We search for the share of Se replaced by S that gives MgSe (rock salt) a density of 3.6 g/cm³ within 0.1 g/cm³. The density is calculated with PBEsol in VASP. Only the settings 0, 25, 50 and 100 % are available for calculation.

The search starts at 25 %, which gives 3.9 g/cm³. This value is too high. One run does not show which way to move, so a second run is made at 0 %. It gives 4.2 g/cm³. A linear estimate from the last two runs places the target near 50 %. The run at 50 %, the nearest available setting, gives 3.5 g/cm³. This result matches the target of 3.6 g/cm³ within the tolerance. The search ends here, after three runs.